**Zr3Al3C5 (P6_3/mmc): the pressure at which a target lattice parameter a is reached**

For Zr3Al3C5 (P6_3/mmc), the pressure is to be found at which the lattice parameter a comes to 3.326 Å, with a tolerance of 0.001 Å. The runs are done with r2SCAN in VASP 6.6.1. Only the settings 0, 1.5, 3, 4.5 and 6 GPa can be used for the runs.

The first run is made at 0 GPa, and 3.348 Å is obtained. It is known that pressure usually shortens the lattice parameters. With the current value too high, the search was therefore moved to 3 GPa, which gave 3.333 Å. A straight line through the last two runs reaches the target at about 4.4 GPa. The nearest available setting, 4.5 GPa, gives 3.326 Å. With this, the target of 3.326 Å is met within the tolerance, and the search is ended.

A complete list of the runs described above is given in the following table, in order of execution.

<table>
<tr><th>pressure (GPa)</th><th>a (Å)</th></tr>
<tr><td>0</td><td>3.348</td></tr>
<tr><td>3</td><td>3.333</td></tr>
<tr><td>4.5</td><td>3.326</td></tr>
</table>